## Strain along [111] under uniaxial stress needed for a given volume per atom of RuSi (P2_13)

The question is at which strain along [111] under uniaxial stress the volume per atom of RuSi (P2_13) reaches 13.49 Å³, within 0.02 Å³. Calculations with PBE in VASP answer it. Runs are available only at -3, -1.5, 0, +1.5 and +3 %.

Starting at 0 %, the calculation gives 13.27 Å³. So far the result is too low. Because stretching a crystal usually gives it more volume, the search moved to +3 %. That run gave 13.49 Å³. This is within the tolerance of the target, so the search stops.